The question here concerns Sr2Sb2S3O2 (C2/m): for what biaxial strain in the (001) plane is its density equal to 4.55 g/cm³, within 0.01 g/cm³? I address it with MACE-MPA-0, as implemented in MACE 0.3.16. Calculations are available only at the following settings: -2.4, -1.2, 0, +1.2 and +2.4 %.

I started the search at 0 %, where the value comes out as 4.47 g/cm³. The search has so far produced a value that is too low. As stretching a crystal usually lowers its density, the setting to try next is -1.2 %. Its result is 4.55 g/cm³. With this result inside the tolerance, no further runs are needed. The search took two runs.